We look for a crystal with a Debye temperature of 239 K, give or take 7 K, among 14 crystals that contain selenium. The calculations use MACE-MPA-0 in MACE and are done for one candidate at a time. Earlier calculations give the mean nearest-neighbour distance of each candidate, listed in the table below.

| candidate | structure | mean nearest-neighbour distance (Å) |
|---|---|---|
| Mg4TeSe2S | Pm | 2.57 |
| Zn3CdHg2Se6 | Cm | 2.54 |
| Zn3CdTe2SeS | Pmm2 | 2.53 |
| Na2LiGa3Se3S3 | P31m | 2.60 |
| PbSe | rock salt | 3.11 |
| Cd4TeSe3 | P-43m | 2.73 |
| Cu2HgSiSe4 | I-42m | 2.41 |
| ZnCdSeO | I2_12_12_1 | 2.20 |
| ZnHg3Se2S2 | P3m1 | 2.56 |
| Mg5SeS4 | R3m | 2.48 |
| Pb8Te6SeS | P-1 | 3.16 |
| LaYSe3 | P3m1 | 2.93 |
| CsSe2O6 | Fd-3m | 2.03 |
| Mg2Zn2SeS3 | P3m1 | 2.41 |

We can be guided by a trend seen before in crystals that contain selenium: those with a larger mean nearest-neighbour distance mostly have a lower Debye temperature. We start with Mg5SeS4. The calculation gives 331 K. Since the value is too high, we look for a larger mean nearest-neighbour distance. Cd4TeSe3, at 2.73 Å, gives 166 K. Drawing a straight line through the last two points, we expect the target near a mean nearest-neighbour distance of 2.62 Å. The closest remaining candidate is Na2LiGa3Se3S3, at 2.60 Å, which yields 241 K. We have found the crystal we were looking for, which ends the search.